A search over the share of Zn replaced by Mg for a wanted band gap of ZnO (rock salt)

For ZnO (rock salt), the share of Zn replaced by Mg is to be found at which the band gap comes to 1.59 eV ± 0.09 eV. Each setting is calculated with PBE+U in Quantum ESPRESSO. Lattice and atomic positions were taken from an earlier relaxation carried out with PBE. Calculations are available only at the following settings: 0, 25, 50, 75 and 100 %.

We begin at 0 %, which yields 1.03 eV. The starting setting was the most extreme one available, and the value it produced was too low. It follows that the answer must lie among the settings on one side only. The next step therefore takes 50 %, with the result 1.77 eV. The target is enclosed by the runs at 0 % and 50 %. A run at 25 %, inside that range, gives 1.33 eV. The target of 1.59 eV lies between the results for 25 % and 50 %, which are neighbouring settings, but neither result is within the tolerance. The closest is 50 %, with 1.77 eV. A straight line between the two results reaches the target at about 40 %.